Finding the pressure that gives Sr2HfRuO6 (P4/mmm) a chosen volume per atom

At which pressure does the volume per atom of Sr2HfRuO6 (P4/mmm) reach 12.924 Å³, within 0.030 Å³? Calculations with PBE in CP2K answer this. Calculations are available only at 0, 2.5, 5 and 10 GPa.

A first run at 0 GPa yields 13.290 Å³.

So far the result is too high, and pressure lowers the volume per atom. The search therefore continues with 5 GPa, giving 12.916 Å³.

This meets the target of 12.924 Å³ within the tolerance after two runs.

Interpolating between the runs gives about 4.89 GPa for exactly 12.924 Å³.